The thickness of a film with (100) faces is sought at which the surface energy of Sc2AlIn2N5 (C2/m) comes to 2.469 J/m², within 0.009 J/m². The surface energy is calculated with PBEsol in VASP. Runs can be made only at 4.6, 9.1, 13.7 and 18.3 Å.

Run 1 (13.7 Å): 2.635 J/m².
The result exceeds the target. To find the direction, a second run is made at 4.6 Å, giving 2.464 J/m².
This is within the tolerance, and the search ends.